# Searching crystals with the zinc-blende structure for a chosen maximum zone-centre phonon frequency without LO shift

Here the question is which of 12 crystals with the zinc-blende structure reaches a maximum zone-centre phonon frequency without LO shift of 184.42 cm⁻¹, within 10.00 cm⁻¹. We answer it by calculating one candidate after another with MACE-MPA-0 in MACE. For each candidate, earlier calculations already provide the mean nearest-neighbour distance. The following table summarises these values.

```
candidate,mean nearest-neighbour distance (Å)
SnC,2.1854
GaSb,2.6860
HgTe,2.8876
InSb,2.8628
PbSe,2.9727
WC,2.0117
NiSe,2.2979
HgSe,2.7236
BN,1.5741
MoC,2.0205
GaBi,2.7629
ZnTe,2.6869
```

Earlier results for crystals with the zinc-blende structure show that those with a larger mean nearest-neighbour distance mostly have a lower maximum zone-centre phonon frequency without LO shift, and this guides the choice of the next candidate. The search starts with SnC, whose maximum zone-centre phonon frequency without LO shift comes out at 408.95 cm⁻¹. The value lies above the target, and GaSb, with a larger mean nearest-neighbour distance of 2.6860 Å, comes next. The calculation yields 199.43 cm⁻¹. A straight line through the last two results puts the target at a mean nearest-neighbour distance of about 2.7219 Å. Of the candidates left, HgSe comes nearest with 2.7236 Å, and it gives 104.02 cm⁻¹. Since the value is too low, the search moves to ZnTe, whose mean nearest-neighbour distance is smaller at 2.6869 Å. Its result is 166.00 cm⁻¹. The search finds no crystal that meets the target. Its rule and the data collected so far limit the mean nearest-neighbour distance of the wanted crystal to the range from 2.6860 Å to 2.6869 Å, but the list of untried candidates contains none in that range. GaSb gives the nearest value, 199.43 cm⁻¹.